At what pressure does the change in volume per atom of TiSnPb2O6 (Fm-3m) come to −2.38 % within 0.10 %? I determined this with PBEsol calculations in the unnamed plane-wave code. The available runs cover 1.5, 3, 4.5 and 6 GPa and nothing in between.

At 3 GPa the result is −1.62 %.

The value is too high. With a single run I cannot tell the direction, so I make a second run at 4.5 GPa, which gives −2.38 %.

This result meets the target within the tolerance, and two runs were enough.